Which of 15 crystals of space group P2_1/c has a formation energy of -3.2519 eV/atom, within 0.0900 eV/atom? To answer this, the formation energy is calculated for one candidate at a time with PBEsol in SIESTA 5.4.2.

Earlier calculations give the volume per atom of each candidate, as listed below.

```
candidate,volume per atom (Å³)
SiSe2O6,12.7
ZnCuS4,16.2
RbInBr4,33.0
VOF,10.0
WSe3,22.3
RbHSO4,14.1
PdBi,21.1
CsHSO4,15.7
MgNiTe4,25.1
MoO3,13.0
WO2,9.9
RbAlBr4,29.9
TiCo2NiSi2,11.8
ZnNiS4,15.3
TiO2,9.6
```

For crystals of space group P2_1/c, earlier results indicate that the formation energy is mostly higher where the volume per atom is larger. This trend guides the choice. The search starts with RbInBr4, whose formation energy is found to be -1.4883 eV/atom. A smaller volume per atom is needed after this high result, and PdBi, at 21.1 Å³, is calculated next, giving -0.2800 eV/atom. With PdBi, the value moves away from the target despite the rule of thumb, so the volume per atom cannot be all that counts. The search proceeds. Because the last result is too high, TiO2 is chosen next for its smaller volume per atom, 9.6 Å³. It yields -3.2095 eV/atom. The result matches the target of -3.2519 eV/atom within the tolerance, so this is the crystal that was looked for.